Our task is to find the pressure at which SiC (P3m1) has a mean nearest-neighbour distance of 1.8764 Å, within 0.0006 Å. We shall do this by running EDIP calculations in LAMMPS. Only the following settings are available for the runs: 0, 1.5, 3 and 4.5 GPa.

At 3 GPa, the first run comes out at 1.8806 Å.

At the moment the value is too high. It helps to recall that pressure usually brings the atoms closer together. Following this, we choose 4.5 GPa, and the result is 1.8765 Å. This is near enough to 1.8764 Å, so we stop after two runs.